Which of 9 crystals of three elements has a bulk modulus of 62.4 GPa, within 10.0 GPa? To answer this, candidates are calculated one after another using PBEsol in the unnamed code. The volume per atom of each candidate is known from earlier calculations and is listed below.

| candidate | structure | volume per atom (Å³) |
|---|---|---|
| NbMo2N3 | P6_322 | 10.1 |
| Zn2CdO3 | Cmc2_1 | 13.0 |
| Sc2InN3 | I4/mmm | 11.6 |
| In2SbAs | P-4m2 | 31.3 |
| TaAgO3 | cubic perovskite | 12.3 |
| MoSiC2 | R3m | 11.5 |
| B4PN3 | P3m1 | 7.1 |
| MoSi3C4 | P3m1 | 10.9 |
| VMoN2 | P-6m2 | 9.1 |

The choice is guided by earlier results for crystals of three elements, in which a larger volume per atom usually accompanies a lower bulk modulus.

The search starts with VMoN2, which gives 368.4 GPa.

This is too high, so a crystal with a larger volume per atom comes next: In2SbAs, whose volume per atom is 31.3 Å³. It gives 48.4 GPa.

The value falls short of the target, so the next candidate should have a smaller volume per atom. TaAgO3, at 12.3 Å³, gives 221.6 GPa.

With the value above the target, a candidate with a larger volume per atom is needed, and Zn2CdO3 (13.0 Å³) gives 130.8 GPa.

The search ends without a match. Judging by the results so far and the rule used to guide the search, the sought crystal should have a volume per atom between 13.0 Å³ and 31.3 Å³, yet none of the untried candidates falls within that range. The closest result was that of In2SbAs, at 48.4 GPa.